Among 13 crystals of space group Pmmn, which one has a volume per atom of 14.559 Å³ to within 0.600 Å³? We calculate the volume per atom with MACE-MPA-0 in MACE, taking one candidate at a time.

The table below gives the mean atomic mass of each candidate, which is known beforehand.

```
candidate  mean atomic mass (u)
ScAlN2                    24.99
YAlN2                     35.98
ZrHfN2                    74.43
Ti2SiC                    33.96
Zr2HfN3                   67.16
RbNa2BO3                  27.18
MgPbS2                    73.91
AlCu3                     54.41
HfMoN2                    75.61
AlAg                      67.43
NaSbSe2                   75.67
Hg2SeS                   128.05
Cs3AuGe4                 110.78
```

The search is guided by a trend seen in earlier results for crystals of space group Pmmn, namely that those with a higher mean atomic mass mostly also have a larger volume per atom.

1. For Hg2SeS, the first candidate, the calculation yields 23.296 Å³.
2. The result lies above the target, and we therefore turn to a crystal with a lower mean atomic mass: Cs3AuGe4, whose mean atomic mass is 110.78 u. It gives 37.871 Å³.
3. With Cs3AuGe4 the value moves away from the target, which shows that the mean atomic mass is not the only factor. We carry on with the search. We are above the target, so a crystal with a lower mean atomic mass comes next. For RbNa2BO3, with 27.18 u, the value is 14.275 Å³.

This value lies within the tolerance of the target, so this crystal is the one we were looking for.